Among 10 crystals of space group R3m, one with a volume per atom of 30.847 Å³, within 0.700 Å³, is sought. Each candidate gets a separate optB88-vdW calculation in SIESTA. The mean atomic mass is already known for every candidate:

\begin{tabular}{lr}
\hline
candidate & mean atomic mass (u) \\
\hline
In5Sb4As & 113.6 \\
Mg7Se3S4 & 38.2 \\
GaSe & 74.3 \\
NbSbCl & 83.4 \\
TaC & 96.5 \\
GaInTeSe & 97.8 \\
GaBN2 & 27.1 \\
GaInS2 & 62.2 \\
GaAgTeSe & 96.0 \\
ZnSe & 72.2 \\
\hline
\end{tabular}

In earlier results for crystals of space group R3m, those with a higher mean atomic mass mostly have a larger volume per atom. The choice of candidate follows this trend.

For ZnSe, the first candidate, the volume per atom comes out as 23.298 Å³.

Below the target. Next is GaInTeSe, whose mean atomic mass is higher at 97.8 u, giving 31.081 Å³.

This crystal is the one sought, and the search ends.